Which of 11 crystals that contain oxygen has a band gap of 1.703 eV, within 0.100 eV? We calculate the band gap for one candidate at a time, with PBE+D3(BJ) in CP2K. Before these calculations, the structures had been relaxed with a different method, PBE. Here are the candidates with their known mean atomic mass:

```
candidate                  mean atomic mass (u)
Sr2SnPbO6 (P4/mmm)                           60
Si3GeN4O2 (P1)                               24
Na7AgB4O10 (P1)                              21
KNa7B4O10 (P1)                               18
AlInO3 (R3c)                                 38
BaGeO3 (cubic perovskite)                    52
ZnCdSn2O6 (R3)                               51
Mg3Zn2O5 (C2/m)                              28
MgCu2O3 (Pmmn)                               33
In3Cu5O4 (C2/m)                              61
InAgSeO (P3m1)                               79
```

We can use a trend from earlier results: in crystals that contain oxygen, a higher mean atomic mass usually comes with a smaller band gap.

1. The calculation for BaGeO3, the first candidate, gives 0.000 eV.
2. Too low. We pick a crystal with a lower mean atomic mass, Mg3Zn2O5 (28 u), and get 2.490 eV.
3. Fitting a straight line to the last two points suggests a mean atomic mass of about 36 u. The candidate closest to that is AlInO3 (38 u): 2.253 eV.
4. Since the value is too high, the next candidate has a higher mean atomic mass: ZnCdSn2O6 with 51 u, giving 1.051 eV.

After four runs, we stop. The results and the search rule point to a mean atomic mass between 38 u and 51 u for the wanted crystal. No candidate left untried has a value there. The nearest we found was 2.253 eV, for AlInO3.